### Selection from crystals of space group R-3m by Fermi velocity

This search targets a Fermi velocity of 4.3 ×10⁵ m/s, within 0.3 ×10⁵ m/s, among 11 crystals of space group R-3m. Each candidate is calculated separately with SCAN in VASP 6.6.1. These calculations start from structures relaxed with PBE. Each candidate's mean atomic mass, known in advance, is given in the table.

```
candidate  mean atomic mass (u)
Co2SO                     41.48
HfTaC2                    95.87
Zr2CN                     52.12
In2TeS                    97.32
NiCu                      61.12
YTaS2                     83.49
Ti2CN                     30.44
Hf2CN                     95.75
MgPtO2                    62.85
GeSnN2                    54.84
LiNiO2                    24.41
```

Guided by earlier results for crystals of space group R-3m, in which the Fermi velocity is mostly higher where the mean atomic mass is higher, the search proceeds accordingly. For In2TeS, the first candidate, the Fermi velocity comes out as 7.1 ×10⁵ m/s. Since the value lies above the target, we choose MgPtO2, a crystal with a lower mean atomic mass (62.85 u). It returns 2.5 ×10⁵ m/s. A linear estimate from the last two results places the target near a mean atomic mass of 76.34 u. The closest remaining candidate, YTaS2 at 83.49 u, yields 4.1 ×10⁵ m/s. After three runs, this crystal is identified as the one sought.